**Progress on adjusting biaxial strain in the (0001) plane to bring the density of Al7As6P (R3m) to a target value**

The question for Al7As6P (R3m) is at which biaxial strain in the (0001) plane its density reaches 3.42 g/cm³, within 0.01 g/cm³. We answer it with PBEsol calculations in VASP 6.6.1. The setup allows runs at -1, 0, +1 and +2 % only, and nothing in between.

Our first calculation was done at 0 %. It gives 3.52 g/cm³. Our current value was too high. Physics helps here: stretching a crystal usually lowers its density. That fixes the side of the next setting, +1 %, and the run there gave 3.47 g/cm³.

Taking a straight line through the last two runs, we expect the target near +2.0 %. The run at +2 %, the nearest setting available, gives 3.42 g/cm³. This result is inside the tolerance, so the search is complete.